Calculations with VASP, using PBEsol, are performed candidate by candidate in order to find which of 12 crystals of space group Pnma has a density of 11.732 g/cm³, within 0.300 g/cm³.

The mean atomic mass is already known for every candidate and is listed in the following table.

```
candidate  mean atomic mass (u)
LiHgTe                   111.71
SrMgO2                    35.98
LiV2O5                    23.60
Ca3Au                     79.30
CrNiO4                    29.11
BiBrO                    101.63
AgPSe                     72.61
Pt2Ge3                   121.61
Y2ZrO5                    43.63
CaMgSi                    30.82
LiAgTe                    80.80
Pd3B                      82.52
```

In earlier results for crystals of space group Pnma, the mean atomic masses and densities have mostly risen together, a higher mean atomic mass usually meaning a higher density. The selection follows this pattern.

The calculation for Pd3B, the first candidate, yields 11.041 g/cm³.

The value lies below the target, and BiBrO, whose mean atomic mass of 101.63 u is higher, is tried next. The result is 7.884 g/cm³.

That BiBrO moves the result away from the target indicates that the mean atomic mass is only a partial guide. The search is continued. Being too low, the result points towards a higher mean atomic mass. The choice falls on Pt2Ge3 (121.61 u), which gives 11.655 g/cm³.

The result agrees with the target of 11.732 g/cm³ to within the tolerance, so this crystal is the one required.